### Tuning the ionisation energy of PdTe2 (single layer) through the biaxial strain in its plane

I wanted to find the biaxial strain in its plane at which PdTe2 (single layer) has an ionisation energy of 5.23 eV (tolerance 0.01 eV), so I ran VASP with PBEsol at several settings. Of all the settings, only -2, -1, 0, +1 and +2 % are open to me for runs.

Starting at 0 %, I got a value of 5.19 eV. The value was below the target. Since a single run doesn't show the direction, I made a second one at +1 %, which gave 5.21 eV.

A straight line through the last two runs reaches the target at about +2.0 %. The nearest setting I could use was +2 %, and it gave 5.23 eV. That falls within the tolerance, so I did not need further runs. It took three runs in all.